**Adjusting the isotropic strain to set the shortest interatomic distance of NaF (rock salt)**

For NaF (rock salt), the aim was to find the isotropic strain at which the shortest interatomic distance came to 2.353 Å, to within 0.004 Å. This was done by calculations with PBE, using the unnamed plane-wave code. Only the settings -3, -2.5, -2, -1.5, -1, -0.5, 0, +0.5, +1, +1.5, +2, +2.5 and +3 % were open to calculation.

The first run, at -0.5 %, gave 2.339 Å.

The current result was too low. As stretching the lattice lengthens the bonds, the setting was moved to +2.5 %, where the value came out at 2.409 Å.

The last two runs, joined by a straight line, pointed to about +0.10 %. The next run was therefore made at 0 %, the nearest setting available, and gave 2.351 Å.

The result was therefore close enough to the target of 2.353 Å, and no further runs were made.